I am looking for a crystal among 13 crystals that contain ruthenium whose volume per atom is 14.0 Å³, give or take 0.1 Å³. Each candidate is calculated separately with PBEsol in VASP 6.6.1. I start from the mean atomic mass, which is available for all candidates:

| candidate | mean atomic mass (u) |
|---|---|
| MnNiRuGe (F-43m) | 71.83 |
| TiTaNbRu3 (Amm2) | 104.16 |
| TiNbAl2Ru4 (P4/mmm) | 74.88 |
| TaGaRu2 (Heusler) | 113.20 |
| PtRu (WC type) | 148.07 |
| MnCo2Ni4Ru (Pmm2) | 63.58 |
| Co2NiRuSi8 (C2/m) | 41.86 |
| Pd2Pt3RuSi3 (Amm2) | 109.27 |
| Co3RhRu2 (P3m1) | 80.31 |
| Al5CoCuIrRu2 (Pm) | 65.17 |
| La2InRuO6 (I4/m) | 58.97 |
| Hf2CoRu3Si4 (C222) | 83.15 |
| Ru3Mo (P6_3/mmc) | 99.79 |

Among crystals that contain ruthenium, a higher mean atomic mass has mostly gone with a larger volume per atom in earlier results, so I chose the next candidate on that basis.

1. First run: MnNiRuGe, giving 12.6 Å³.
2. Since the result is below the target, I picked a crystal with a higher mean atomic mass: TiTaNbRu3, at 104.16 u. It gives 15.0 Å³.
3. A straight line through the last two points gives a target mean atomic mass of roughly 90.69 u. Among those left, Hf2CoRu3Si4 is closest at 83.15 u, and its result is 14.6 Å³.
4. Since the result is above the target, I picked a crystal with a lower mean atomic mass: TiNbAl2Ru4, at 74.88 u. It gives 14.0 Å³.

That is within tolerance of the target, so this is the crystal the search was for.